The volume per atom of crystals that contain bismuth and a search for a set value

The task is to find which of 12 crystals that contain bismuth has a volume per atom of 20.7 Å³, to within 0.7 Å³. We work through the candidates one by one. The calculations use WC in SIESTA. For each candidate, the mean atomic mass is known in advance. The values are listed here.

```
candidate	structure	mean atomic mass (u)
GaInBi2O6	P-6m2	69.85
LiGa3Hg3Bi	P4mm	128.36
NaSn2BiO6	P4/mmm	56.54
InAu4Bi	R3	185.28
InCu4Bi	F-43m	96.33
AlBiO3	R3c	56.79
LuBi	rock salt	191.97
La3TiBi2O9	Cmmm	68.44
Cs4NiPdBi4	C2/m	153.27
NbPb2BiO6	P4/mmm	81.23
ScBiO3	R-3c	60.39
LiBiO3	R-3c	52.78
```

For crystals that contain bismuth, earlier results show that the mean atomic mass and the volume per atom mostly rise together. So a higher mean atomic mass points to a larger volume per atom. I chose candidates with this in mind. The first candidate is NaSn2BiO6. Its volume per atom comes out as 13.5 Å³. The result is below the target. The next candidate should have a higher mean atomic mass. We choose NbPb2BiO6, at 81.23 u. It gives 15.2 Å³. From the last two results, a straight line suggests a mean atomic mass near 161.11 u. We take Cs4NiPdBi4, whose mean atomic mass is 153.27 u. The result is 38.2 Å³. The last two results give a linear estimate of about 98.46 u for the mean atomic mass. Among those left, InCu4Bi is nearest, at 96.33 u. It gives 15.7 Å³. That value is too low. We move to a higher mean atomic mass and take LiGa3Hg3Bi, whose mean atomic mass is 128.36 u. The result is 20.6 Å³. This is within the tolerance of the target. So this is the crystal we were looking for.